I search for the pressure that gives PbTiO3 (P4mm) a minimum direct gap of 1.50 eV (tolerance 0.03 eV), calculating with AM05 in SIESTA. The settings available to me are 0, 4, 8 and 16 GPa, and no others.

The first setting I try is 4 GPa. Result: 1.75 eV. The value is above the target, but one point is not enough to know which way to go. At 8 GPa I get 1.62 eV. The value moved toward the target without reaching it, so I continue to 16 GPa and get 1.49 eV. That is inside the tolerance, and I need no further runs. Interpolating between runs places exactly 1.50 eV near 15.38 GPa.

All runs described above are listed below in the order I made them.

```
pressure (GPa)	minimum direct gap (eV)
4	1.75
8	1.62
16	1.49
```